I am looking for the strain along [1-100] under uniaxial stress at which the volume per atom of B2PN (P3m1) comes to 9.118 Å³ (within 0.008 Å³), using GFN1-xTB in tblite 0.8.0. I have set up calculations at 0, +0.8, +1.6 and +2.4 % only. Settings between these values are not possible.

My first calculation was at +1.6 %. The result is 9.071 Å³. The value so far was too low. Since stretching a crystal usually gives it more volume, I moved to +2.4 %, on the side this points to, and obtained 9.122 Å³. This is within the tolerance, so I stopped the search after two runs. The runs, interpolated, give about +2.337 % as the setting for exactly 9.118 Å³.